Biaxial strain in the (111) plane and the product of resistivity and mean free path of Ti (fcc)

The runs below seek the biaxial strain in the (111) plane at which Ti (fcc) has a product of resistivity and mean free path of 5.24 ×10⁻¹⁶ Ω m², within 0.01 ×10⁻¹⁶ Ω m². All of them were carried out with LDA in Elk. The geometries come from an earlier relaxation with PBEsol and were kept as they were for the present calculations. Calculations in this data set can be run only at -0.8, 0, +0.8 and +1.6 %, and no intermediate settings are available.

A first calculation at 0 % returns 5.15 ×10⁻¹⁶ Ω m².

This is too low, and a single run does not show which way to move, so a second run is made at +0.8 %, which gives 5.24 ×10⁻¹⁶ Ω m².

This meets the target of 5.24 ×10⁻¹⁶ Ω m² within the tolerance, and the search stopped after two runs in total.